The goal is a mean nearest-neighbour distance of 2.6017 Å, within 0.0020 Å, for Na2Mg3P2S (P4/mmm). The setting to adjust is the biaxial strain in the (001) plane, and each run uses PBEsol in VASP. The settings that can be run are -2.4, -1.6, -0.8 and 0 %, and nothing in between.

The first run, at 0 %, gives 2.6134 Å. So far the result is too high, and it is known that stretching a crystal usually moves its atoms apart. The search therefore continues with -1.6 % and obtains 2.5924 Å. A straight line through the last two runs reaches the target at about -0.89 %. The nearest available setting is -0.8 %, which gives 2.6029 Å. Since this is within the tolerance, no further runs are needed. In total the search took three runs.